There are 10 crystals of four elements to choose from, and the goal is a formation energy of -2.92 eV/atom within 0.10 eV/atom. Candidates are calculated in turn with SevenNet-l3i5 in SevenNet 0.13.0.

Here is the mean nearest-neighbour distance of each candidate, taken from earlier calculations:

\begin{tabular}{lrr}
\hline
candidate & structure & mean nearest-neighbour distance (Å) \\
\hline
Fe4CoNiPt2 & Pmmm & 2.4901 \\
LaTiAl2O6 & P-3m1 & 1.9344 \\
Mg2ZnSiO5 & Cmme & 1.8158 \\
FeCoNi3Pt3 & P-4m2 & 2.5615 \\
LaNb2AlO8 & C2 & 1.9429 \\
ZrHfWN3 & P3m1 & 2.1951 \\
InBiSO2 & I4mm & 2.3983 \\
Sr2TaGaO6 & P4/mcc & 2.1226 \\
Mg2SeSO2 & R3m & 1.9530 \\
Ti2Nb3CrN6 & P3m1 & 2.1303 \\
\hline
\end{tabular}

The choice follows a trend seen in earlier results for crystals of four elements: those with a larger mean nearest-neighbour distance mostly have a higher formation energy as well.

I started with InBiSO2 and got a formation energy of -0.99 eV/atom. Too high. The next candidate is LaTiAl2O6, whose mean nearest-neighbour distance is smaller at 1.9344 Å, and it gives -2.89 eV/atom. That result is within the tolerance of the target, so this is the crystal the search was after.